Calculations with PBEsol in the unnamed plane-wave code are used to identify which of 10 films with (010) faces reaches a minimum direct gap of 1.577 eV, within 0.100 eV, by taking the candidates one at a time.

Before the search begins, it helps to recall the mean nearest-neighbour distance of each candidate, which earlier calculations have already provided. These values are given in the following table.

```
candidate,crystal structure,film,mean nearest-neighbour distance (Å)
KCSN(010),Pbcm,16.4 Å,1.719
LaSi(010),Pnma,4.0 Å,2.674
MgSc2GeO6(010),P2_1/c,8.0 Å,1.913
Ga5InP6(010),Cm,17.5 Å,2.357
SrW2O6(010),C2/m,13.2 Å,1.934
LaSbO4(010),Pbcn,6.5 Å,2.014
Mg2TaN3(010),C2/m,9.2 Å,2.047
SrTaNO2(010),Pmc2_1,17.2 Å,2.043
NbAlO4(010),Pbcn,11.3 Å,1.834
FeAsSe(010),P2_1/c,5.8 Å,2.269
```

Earlier results for films with (010) faces show that those with a larger mean nearest-neighbour distance mostly have a smaller minimum direct gap. This trend guides the choice of which candidate to try next. Our first calculation is for FeAsSe(010), and it returns a minimum direct gap of 0.245 eV. That result is too low, so a crystal with a smaller mean nearest-neighbour distance comes next: LaSbO4(010), whose mean nearest-neighbour distance is 2.014 Å. It gives 2.769 eV. Drawing a straight line through the two latest results, we expect the target near a mean nearest-neighbour distance of 2.134 Å. The closest remaining candidate is Mg2TaN3(010) (2.047 Å), which yields 0.536 eV. The result falls short of the target. We therefore choose SrTaNO2(010), with its smaller mean nearest-neighbour distance of 2.043 Å, and the calculation gives 1.581 eV. This is within the tolerance around the target of 1.577 eV, so the crystal sought has been found.